For AlGa4As5 (I-4), the biaxial strain in the (001) plane is sought at which the minimum direct gap amounts to 1.363 eV, with a tolerance of 0.010 eV. Calculations with HSE06@PBE in GPAW 26.7.0 serve to find it. The geometries had been obtained in advance by relaxation with r2SCAN. The settings open to calculation are restricted to 0, +0.5, +1 and +1.5 %.

The search is begun at 0 %, where 1.532 eV is obtained. The first run was made at the outermost setting available, and the value it gave lies above the target. Only settings on one side therefore remain, and the next run is made at +1 %, which gives 1.362 eV. The deviation from the target of 1.363 eV is within the tolerance, so the search stops here, after two runs in all.